The question is at which biaxial strain in the (0001) plane the band gap of MoSeS (R3m) reaches 0.709 eV, within 0.007 eV. I answer it with PBE calculations in FLEUR MaX-R8.1. For the structures, I used those obtained earlier by relaxation with PBE+D3(BJ). My calculations are restricted to the settings -2, -1, 0, +1 and +2 %, so I cannot evaluate any value in between.

At 0 %, the first calculation yields 0.681 eV. With the value below the target and only one run done, I probe at +2 %. The result is 0.601 eV. The linear estimate from the last two runs is about −0.7 %. The closest setting is −1 %. It gives 0.711 eV. This is close enough to 0.709 eV, so no further run is needed.